Using MACE-MPA-0+D3(BJ) in MACE 0.3.16, we look for the share of In replaced by Al that brings the lattice parameter c of In2BAs2P (I-4m2) to 17.942 Å, within 0.070 Å. Now, runs can be done at 0, 25, 50, 75 and 100 %, but not at any other setting.

Beginning at 100 %, the result is 16.653 Å.

An extreme setting was tried first, and its value is too low. The search therefore moves to the remaining side, starting with 75 %, which yields 17.025 Å.

The linear estimate from the last two runs is about 13 %. We take 25 %, as close as we can get, which gives 17.722 Å.

Following a straight line through the last two results lands us near 9 %. Running at the closest setting, 0 %, we get 17.958 Å.

That is close enough, and with four runs made the search is finished.

If you want the whole sequence at a glance, every run so far is in the table below, in the order it was made.

```
share replaced (%),c (Å)
100,16.653
75,17.025
25,17.722
0,17.958
```